The task is to tune the pressure for Au2Bi (P6_3/mmc) until its lattice parameter a is 5.128 Å, give or take 0.002 Å. Each run is an r2SCAN calculation in VASP 6.6.1. The setting is limited to a fixed set. It can take 0, 0.5, 1 and 1.5 GPa, and nothing in between.

At 0 GPa, the first run gives 5.138 Å. So far the value is too high. Physics helps here: pressure usually shortens the lattice parameters. The next run therefore uses 1 GPa and gives 5.117 Å. The last two runs define a straight line. It meets the target at roughly 0.48 GPa. At 0.5 GPa, the nearest setting, we get 5.128 Å. This meets the target of 5.128 Å. The search took three runs.